Which of 13 films with (110) faces has an ionisation energy of 4.82 eV, within 0.20 eV? To answer this, candidates are calculated one after another with r2SCAN in VASP 6.6.1. The calculations used crystal structures that had been relaxed beforehand with PBE. Earlier calculations provide the band gap of each candidate, as listed below.

| candidate | crystal structure | film | band gap (eV) |
|---|---|---|---|
| Mg2As2O7(110) | C2/m | 5.2 Å | 3.76 |
| ZnS(110) | zinc blende | 3.9 Å | 3.29 |
| SiC(110) | zinc blende | 6.2 Å, H-capped | 2.86 |
| Na2Se(110) | – | 10 Å, Na at the surface | 2.55 |
| Mg2Pb(110) | antifluorite | 4.9 Å | 0.49 |
| GeSnO4(110) | I4_1md | 9.4 Å | 2.00 |
| ScB2N3(110) | C2/m | 7.6 Å | 2.53 |
| SnPb2S3(110) | I4/mmm | 11.9 Å | 1.42 |
| ScN(110) | rock salt | 9.6 Å | 0.83 |
| SiGe(110) | zinc blende | 7.9 Å, H-capped | 1.51 |
| CuInS2(110) | I-42d | 9.9 Å | 0.82 |
| ZnSe(110) | zinc blende | 16.2 Å | 2.05 |
| BaS(110) | rock salt | 6.8 Å | 1.51 |

The choice was guided by earlier results for films with (110) faces, among which those with a larger band gap mostly also have a higher ionisation energy.

1. Starting with ScN(110), the calculated ionisation energy is 3.55 eV.
2. The value lies below the target. The next candidate, SiGe(110), has a larger band gap of 1.51 eV and gives 4.77 eV.

This crystal meets the target within the tolerance, which ended the search after two runs.